Using VASP 6.6.1 with PBEsol, candidates among 12 crystals of space group P3m1 are calculated one by one until one has a minimum optical phonon frequency of 136.9 cm⁻¹, within 5.0 cm⁻¹. From previous calculations, the bulk modulus of each candidate is listed below.

| candidate | bulk modulus (GPa) |
|---|---|
| CdHg3TeS3 | 53.4 |
| Al4PN3 | 151.2 |
| AgGaS2 | 85.3 |
| ZnSiN2 | 183.8 |
| MgZnHgTe3 | 41.8 |
| Ga5InAs6 | 65.3 |
| Ta2WCN2 | 373.4 |
| Si7Sn | 82.5 |
| Hg4TeS3 | 52.9 |
| MgCd2SeS2 | 56.4 |
| ZrWN | 247.3 |
| MgZn2CdO4 | 126.3 |

For crystals of space group P3m1, earlier results link a higher bulk modulus with a higher minimum optical phonon frequency in most cases. Candidates are picked with this in mind. Run 1 is Ga5InAs6. Result: 32.2 cm⁻¹. The result lies below the target. The next candidate therefore has a higher bulk modulus: ZrWN, at 247.3 GPa, which gives 136.5 cm⁻¹. Close enough to 136.9 cm⁻¹, so this crystal is the answer. Stopped after two runs.